Matching a target elastic constant C11 within crystals of space group R-3c

Among 11 crystals of space group R-3c we look for a crystal whose elastic constant C11 is 75.9 GPa to within 9.0 GPa. Each candidate is calculated separately with SevenNet-l3i5, using SevenNet. The formation energy of each candidate is known from earlier calculations and is listed below.

| candidate | formation energy (eV/atom) |
|---|---|
| Sr3LiNbO6 | -2.724 |
| In2O3 | -1.563 |
| GaInSe3 | -0.306 |
| ScInSe3 | -1.002 |
| ScInO3 | -2.415 |
| AlInO3 | -2.190 |
| Ga2O3 | -1.819 |
| Sr3LiTaO6 | -2.829 |
| Ni2CuSn3 | -0.160 |
| CuPd2Sn3 | -0.347 |
| CdCS3 | 0.007 |

For crystals of space group R-3c, earlier results suggest that a higher formation energy usually comes with a lower elastic constant C11, so the choice follows that trend.

1. For In2O3, chosen first, the result is 255.6 GPa.
2. Since the value exceeds the target, we turn to a crystal with a higher formation energy, CdCS3 (0.007 eV/atom). Its result is 71.7 GPa.

Since this value is within the tolerance of the target, the crystal is the one sought, found after two runs.